**Strain along [0001] under uniaxial stress and the isotopically pure lattice thermal conductivity at 300 K of Al2GaP3 (P3m1): locating a target value**

Find the strain along [0001] under uniaxial stress for which the isotopically pure lattice thermal conductivity at 300 K of Al2GaP3 (P3m1) equals 44.84 W/(m K), within 0.20 W/(m K). The calculations use PET-OMAD-S+D3(BJ) and run in UPET 0.3.1. The allowed settings are 0, +1, +2 and +3 %. We cannot run a calculation at any other setting.

Start with +2 %. The calculation returns 42.89 W/(m K). The value is below the target. We do not yet know the direction. A second run at 0 % gives 44.93 W/(m K). The target of 44.84 W/(m K) is reached within the tolerance. The search ends after two runs. If we interpolate between the runs, the value 44.84 W/(m K) lies at about +0.09 %.